### Identifying, among crystals of space group R-3m that contain oxygen, a crystal with a given density

Which of 11 crystals of space group R-3m that contain oxygen comes to a density of 6.904 g/cm³, within 0.090 g/cm³, was determined through successive rigid-ion Morse calculations in LAMMPS, one candidate per run. The mean atomic mass of each candidate is already known and is listed in the following table.

| candidate | mean atomic mass (u) |
|---|---|
| Ca4ZnO5 | 31 |
| CrFe3Co2O8 | 33 |
| SrMgO2 | 36 |
| Zr3GeO8 | 40 |
| Ca3ZnO4 | 31 |
| ZnNi3O4 | 38 |
| MgNiO2 | 29 |
| Mg2Sc3AlO8 | 24 |
| Mg3ZnSn2O8 | 36 |
| LiCrO2 | 23 |
| Mg5Zn2O7 | 26 |

Among crystals of space group R-3m that contain oxygen, a higher mean atomic mass has in earlier results mostly gone with a higher density, which served as a guide in choosing the next candidate.

1. The first candidate is Ca4ZnO5, whose density comes out as 4.002 g/cm³.
2. Since the value falls short of the target, the next candidate is ZnNi3O4, whose mean atomic mass is higher at 38 u. Its result is 6.922 g/cm³.

Its result meets the target of 6.904 g/cm³ within the tolerance, which identifies it as the crystal sought.